The question is which biaxial strain in the (001) plane gives Sr2ZrHfO6 (P2_1/c) a band gap of 4.88 eV, allowing 0.01 eV. It is settled by TASK calculations in GPAW 26.7.0. Structural relaxation preceded these calculations and was done with r2SCAN. Of all possible settings, only 0, +0.8, +1.6 and +2.4 % are covered by calculations.

The search begins at 0 %, with a result of 5.10 eV. Too high a value at the very first setting, which lies at one end of the range, leaves settings on one side only. Of these, +1.6 % is tried next and gives 4.98 eV. The last two runs, joined by a straight line, point to roughly +2.93 %. +2.4 % is the closest setting available and yields 4.88 eV. That result meets the target of 4.88 eV within the tolerance, so no further runs are needed.

Listed in order of execution, the runs are as follows.

| strain (%) | band gap (eV) |
|---|---|
| 0 | 5.10 |
| 1.6 | 4.98 |
| 2.4 | 4.88 |